A density of states near the Fermi level of 0.402 states/eV per atom, within 0.006 states/eV per atom, was sought for LuYIr6B4 (P6/mmm) by varying the share of B replaced by C. All runs were performed with revPBE in FLEUR. Prior to these calculations, the structures were relaxed with PBE. Calculations can be performed only at the following settings: 0, 25, 50, 75 and 100 %.

A first run was made at 0 % and gave 0.352 states/eV per atom. With the first run placed at the end of the range and its value found to be too low, the settings on one side were excluded. The calculation at 25 % followed and gave 0.354 states/eV per atom. The change was in the correct direction but insufficient. A run at 75 %, further along, gave 0.399 states/eV per atom. This lies within the tolerance, and the search was ended after three runs.